At which biaxial strain in its plane does PtSe2 (single layer) attain a minimum direct gap of 1.56 eV, to within 0.03 eV? This was determined from HSE06 calculations performed with VASP. Prior to these calculations, the geometries were relaxed with PBE. Calculations are available only at the following settings: 0, +1.2, +2.4 and +4.8 %.

The search started at 0 % with a result of 2.09 eV.

Since the initial calculation was performed at the extreme setting and already exceeded the target, the search could continue in one direction only. The setting +2.4 % was examined next and yielded 1.81 eV.

A linear estimate from the last two results places the target near +4.5 %. At the closest available setting, +4.8 %, we obtain 1.55 eV.

The tolerance is thus satisfied, and the search terminates after three runs.